Matching a wanted density across crystals of space group R3m that contain sulfur

Which of 14 crystals of space group R3m that contain sulfur has a density of 6.936 g/cm³, within 0.100 g/cm³? The density is calculated with PBE+D3(BJ) in CP2K 2026.2, one candidate at a time. The table below lists the mean atomic mass of every candidate, known beforehand.

```
candidate   mean atomic mass (u)
Cs2ZnSeSO6                  48.9
Bi2TeSeS                   131.3
Bi4Te3S3                   131.5
GaInS2                      62.2
Ga2SeS                      62.6
BiS3                        76.3
ZnCdSeS                     72.2
In4Se3S                     91.0
GaAuTeS                    106.6
ZnHgS2                      82.5
In2SeS                      85.2
Al2SeS                      41.2
MgZn2Cd2S5                  54.0
Cd2SeS                      84.0
```

The choice of candidate rests on a trend from earlier results for crystals of space group R3m that contain sulfur. Those with a higher mean atomic mass mostly show a higher density.

For the first candidate, Cd2SeS, the result is 5.153 g/cm³. The result is too low. With a higher mean atomic mass of 131.3 u, Bi2TeSeS is next and gives 7.506 g/cm³. The result is too high. With a lower mean atomic mass of 106.6 u, GaAuTeS is next and gives 6.910 g/cm³. Its value matches the target of 6.936 g/cm³ within the tolerance, so this is the crystal we were looking for.